Calculations with HSE06 in the unnamed plane-wave code are run on one candidate at a time to find which of 15 crystals that contain strontium has a density of states near the Fermi level of 0.092 states/eV per atom, within 0.020 states/eV per atom.

The table sets out the mean nearest-neighbour distance of every candidate, as known from earlier calculations.

```
candidate,mean nearest-neighbour distance (Å)
SrPd2Ge2 (I4/mmm),2.693
SrGa2Au3 (P6/mmm),2.800
Sr2NiCuP2 (P-6m2),2.594
SrPtAs (P6_3/mmc),2.750
Sr2MnO3 (Immm),2.136
Sr2LiPt (R3m),2.892
SrAg2Ge2 (I4/mmm),2.730
KSrZr2O6 (P4/mmm),2.244
SrTaO3 (cubic perovskite),2.179
SrIrAs (P6_3/mmc),2.712
SrIrGe3 (I4mm),2.599
Sr2ZnPt (R3m),2.909
SrCuGe3 (I4mm),2.657
SrNi2Ge2 (I4/mmm),2.537
SrCu2Ge2 (I4/mmm),2.652
```

For crystals that contain strontium, earlier data link a larger mean nearest-neighbour distance to a higher density of states near the Fermi level in most cases, and this steers the selection.

1. Starting with SrTaO3, the calculated density of states near the Fermi level is 0.186 states/eV per atom.
2. As the value is above the target, Sr2MnO3 is chosen next for its smaller mean nearest-neighbour distance of 2.136 Å. It yields 0.079 states/eV per atom.

The search ends with Sr2MnO3: 0.079 states/eV per atom, within tolerance, after two runs.